Finding a crystal with a target density among crystals that contain sulfur

We search 9 crystals that contain sulfur for a density of 4.95 g/cm³, allowing 0.20 g/cm³. The density of each candidate is computed separately with PBE in VASP 6.6.1. The following table gives the known mean atomic mass for all candidates.

```
candidate	mean atomic mass (u)
MgCdTeS (P3m1)	74.09
Hf3S5 (Pmmm)	86.97
Sc2Ga4S (P-4m2)	57.27
Al3S4I (I4)	42.01
TlHg3S2 (P6/mmm)	145.04
NaMgSO4F (C2/c)	20.29
Sb3S2 (Pm-3m)	85.88
SiSbS3 (cubic perovskite)	49.20
Sn2S (P4_2/nmc)	89.83
```

Earlier results for crystals that contain sulfur show that those with a higher mean atomic mass mostly have a higher density. This guides the choice of candidates.

The calculation for NaMgSO4F, the first candidate, yields a density of 2.81 g/cm³. Since the value is below the target, we turn to Sc2Ga4S, with a higher mean atomic mass of 57.27 u. It returns 4.98 g/cm³. This is within the tolerance, so this crystal is the one sought.